## Finding a wanted effective hole mass among crystals that contain arsenic

This section searches 10 crystals that contain arsenic for a crystal with an effective hole mass of 0.16 mₑ, allowing a deviation of 0.01 mₑ. Calculations with GLLB-SC in GPAW are carried out for one candidate after another. The atomic positions and cell shapes were optimized in advance with another method, PBEsol.

The following table summarizes the minimum direct gap of the candidates, as obtained in earlier calculations.

| candidate | structure | minimum direct gap (eV) |
|---|---|---|
| Al4Sb3As | Cm | 1.74 |
| Ca6AsPN2 | P4/mmm | 2.33 |
| Al2GaIn3As3P3 | Cm | 1.97 |
| BeSiAs2 | I-42d | 1.72 |
| Mg3ZnSi4As8 | P1 | 1.97 |
| Ga3AsP2 | Cc | 2.29 |
| Al3GaSb3As | Cm | 1.05 |
| Ga3AlAs4 | P-43m | 1.48 |
| CdSiAs2 | I-42d | 1.32 |
| Al6SbAs2P3 | C2 | 2.01 |

In earlier results for crystals that contain arsenic, those with a larger minimum direct gap mostly had a larger effective hole mass. The search relies on this trend when choosing candidates. The search begins with Ga3AsP2, and the calculation gives 0.21 mₑ. This is too high, so the next candidate should have a smaller minimum direct gap: Al2GaIn3As3P3, with 1.97 eV. It gives 0.22 mₑ. The calculation for Al2GaIn3As3P3 does not follow the expected trend and takes the result further from the target. This indicates that more than the minimum direct gap is involved, and the search carries on. Since the result is above the target, a crystal with a smaller minimum direct gap is chosen next. This is BeSiAs2, whose minimum direct gap is 1.72 eV, and its result is 0.24 mₑ. Contrary to the rule of thumb, BeSiAs2 gives a value further from the target. This shows that the minimum direct gap does not decide the outcome alone, and the search goes on. Since the result is above the target, a crystal with a smaller minimum direct gap is chosen next. This is CdSiAs2, whose minimum direct gap is 1.32 eV, and its result is 0.16 mₑ. That result is within the tolerance, so this is the crystal that was sought.